**A crystal with a chosen mean nearest-neighbour distance among crystals of the WC type**

We look for a crystal among 11 crystals of the WC type with a mean nearest-neighbour distance of 2.5317 Å. A result within 0.0200 Å counts. Each candidate is calculated on its own with PET-OMat-S in UPET.

For each candidate, the mean atomic mass is known in advance. The values are listed here.

```
candidate  mean atomic mass (u)
WSi                       106.0
LuTe                      151.3
ZrS                        61.6
ZrTe                      109.4
WP                        107.4
CuRh                       83.2
CoMo                       77.4
NbS                        62.5
LiC                         9.5
RhMo                       99.4
ZrSe                       85.1
```

For crystals of the WC type, earlier results show that the mean atomic mass and the mean nearest-neighbour distance mostly rise together. So a higher mean atomic mass points to a larger mean nearest-neighbour distance. I chose candidates with this in mind. First we calculate CoMo. It gives 2.6053 Å. The result is above the target. The next candidate should have a lower mean atomic mass. We choose NbS, at 62.5 u. It gives 2.5383 Å. That matches the target of 2.5317 Å within the tolerance. The search ends with this crystal.